### Screening films that contain cadmium by work function

Which of 13 films that contain cadmium has a work function of 4.539 eV, within 0.040 eV? The work function is calculated for one candidate at a time, with PBEsol in the unnamed code.

Each candidate has a known mean nearest-neighbour distance. These values come from earlier calculations and are listed below.

```
candidate         crystal structure                     film  mean nearest-neighbour distance (Å)
CdPbTe2(11-20)                 R-3m                   11.2 Å                                 2.94
CsCd4As3(11-20)                R-3m                    6.7 Å                                 2.78
ThCd3(0001)                P6_3/mmc                    4.9 Å                                 3.04
Zn2CdRu(100)                      –   7 Å, Cd at the surface                                 2.59
HfCd(110)                    P4/nmm                    8.6 Å                                 2.97
CdSe(110)                 rock salt                    6.0 Å                                 2.76
Cd4TeS3(11-20)                 R-3m                    5.8 Å                                 2.69
ThCd2(11-20)                 P6/mmm                    7.5 Å                                 3.05
La2CdPd2(101)                P4/mbm                    3.5 Å                                 2.74
Th3Cd4Hg2(11-20)                  –   7 Å, Cd at the surface                                 3.01
RbCd4As3(11-20)                R-3m                    6.7 Å                                 2.76
MgCdO2(10-10)                  R-3m                    4.5 Å                                 2.00
Mg3Cd3Sn2(0001)                   –  10 Å, Cd at the surface                                 3.11
```

Earlier results for films that contain cadmium show a trend. Those with a larger mean nearest-neighbour distance mostly have a smaller work function. This guides the choice.

We start with ThCd3(0001). The result is 3.955 eV. The value is below the target. Next is CdSe(110), with a smaller mean nearest-neighbour distance of 2.76 Å. It gives 4.908 eV. By a straight line through the last two points, the target needs a mean nearest-neighbour distance near 2.87 Å. CdPbTe2(11-20) is closest, at 2.94 Å, and gives 4.549 eV. The search ends with CdPbTe2(11-20). Its value of 4.549 eV lies within the tolerance. Total: three runs.